Target: minimum optical phonon frequency of 67 cm⁻¹ (tolerance 1 cm⁻¹). Candidates: 14 crystals of space group Pmm2. Method: PBE, GPAW 26.7.0, one candidate per run.

The bulk modulus of each candidate is known from earlier calculations:

| candidate | bulk modulus (GPa) |
|---|---|
| AlInBiAs | 44.1 |
| AlBSbAs | 73.7 |
| AlTlAsP | 54.8 |
| CaCdSeS | 41.5 |
| AlGaBiP | 53.5 |
| ZnCdSeS | 55.9 |
| SrTi2PbO6 | 57.7 |
| GaInSbAs | 47.2 |
| Ge7Pb | 51.8 |
| ZnSnAsP | 59.0 |
| AlInSbP | 54.8 |
| GaTlAsP | 54.6 |
| InTlAsP | 48.5 |
| In4As3P | 52.1 |

The choice of the next candidate follows a trend seen in earlier results for crystals of space group Pmm2: a higher bulk modulus mostly comes with a higher minimum optical phonon frequency.

Candidate 1: CaCdSeS, result 51 cm⁻¹. Below target. A candidate with a higher bulk modulus is taken: In4As3P, bulk modulus = 52.1 GPa, giving 50 cm⁻¹. With In4As3P, the search moved away from the target, showing that bulk modulus is not all that counts. Since the value is below the target, ZnSnAsP is chosen for its higher bulk modulus (59.0 GPa). Result: 67 cm⁻¹. The result matches 67 cm⁻¹, so this crystal is the one sought. The search ends after three runs.